# Finding the thickness of a film with (010) faces that gives ZnCdO2 (Cm) a chosen band gap

Using PBE in Quantum ESPRESSO 7.5, I searched for the thickness of a film with (010) faces at which ZnCdO2 (Cm) has a band gap of 0.883 eV, with a tolerance of 0.030 eV. Because the available runs cover just 3.4, 5.1, 6.8 and 8.6 Å, the question can only be answered to the resolution of these settings.

At 8.6 Å, the first calculation gives 0.753 eV.

The first run used the setting at one end of the available range, and the value it gave was too low. This meant that only the settings on one side of it were left to try, so the next run used 6.8 Å, which gave 0.870 eV.

This is close enough to 0.883 eV to meet the tolerance, and so the search ended.